This section looks for the biaxial strain in the (001) plane at which the mean nearest-neighbour distance of Si5GeN8 (Pm) is 1.7861 Å, within 0.0008 Å. All runs use GFN1-xTB in tblite. The accessible settings are limited to 0, +1.5, +3 and +4.5 %, and no intermediate values can be run.

A first run at +1.5 % yields 1.7801 Å.

Physically, stretching a crystal usually moves its atoms apart. The value so far being too low, the next run uses +4.5 % and produces 1.7904 Å.

Next, a linear estimate through the last two runs gives about +3.2 %, so the run is made at +3 %, the nearest available. It gives 1.7855 Å.

This is within the tolerance of the target, and the search ends.